**How to search crystals of space group C2/m for a target product of resistivity and mean free path**

Among 9 crystals of space group C2/m, we look for one whose product of resistivity and mean free path comes to 6.37 ×10⁻¹⁶ Ω m², allowing 0.20 ×10⁻¹⁶ Ω m² either way. We calculate the product of resistivity and mean free path with PBEsol in VASP, one crystal at a time. Before we begin, it helps to look at the Fermi velocity of each candidate. The values come from earlier calculations and are shown below.

| candidate | mean Fermi velocity (×10⁵ m/s) |
|---|---|
| AgIrRu2 | 3.0 |
| Cu2PtRh | 3.8 |
| Cu2AgPt | 7.0 |
| NbWMo2 | 7.5 |
| InSb | 11.8 |
| RhRu | 5.1 |
| Co2NiPt | 3.0 |
| Na | 10.0 |
| NiPtRu2 | 3.0 |

Earlier calculations on crystals of space group C2/m show a trend that guides our choice: crystals of this kind with a higher Fermi velocity mostly have a larger product of resistivity and mean free path.

We begin the search with NiPtRu2. The result is 5.43 ×10⁻¹⁶ Ω m².

Since the value is too low, a crystal with a higher Fermi velocity is chosen next. This is Cu2PtRh, with 3.8 ×10⁵ m/s, and it gives 6.31 ×10⁻¹⁶ Ω m².

This matches the target of 6.37 ×10⁻¹⁶ Ω m², so this crystal is the one we were looking for. The search took two runs.